Among 9 crystals of space group P4/mmm that contain silver, one is sought whose Young's modulus equals 144 GPa to within 4 GPa. Candidates are calculated one by one with PBEsol in VASP.

Earlier calculations give the formation energy for every candidate. The values are as follows.

```
candidate	formation energy (eV/atom)
AgIr3	0.2051
Al3Ag	-0.0326
CuAgCl2	-0.2845
NiAg	0.2768
VAg3	0.2155
NiCu2Ag	0.1275
Zr2NiAg	-0.1995
Ag3Au	-0.0330
NaAgF2	-1.7677
```

The choice is guided by earlier results for crystals of space group P4/mmm that contain silver. In these, a higher formation energy mostly accompanies a higher Young's modulus.

The search starts with NaAgF2, which gives 42 GPa. To raise the value, a candidate with a higher formation energy is taken: CuAgCl2, at -0.2845 eV/atom. The result is 23 GPa. The rule of thumb fails for CuAgCl2, whose result moved away from the target. The formation energy is therefore only a partial guide, and the search continues. A value below the target calls for a higher formation energy. The choice is NiAg, whose formation energy is 0.2768 eV/atom, and its result is 145 GPa. This is the crystal sought. The search ends after three runs.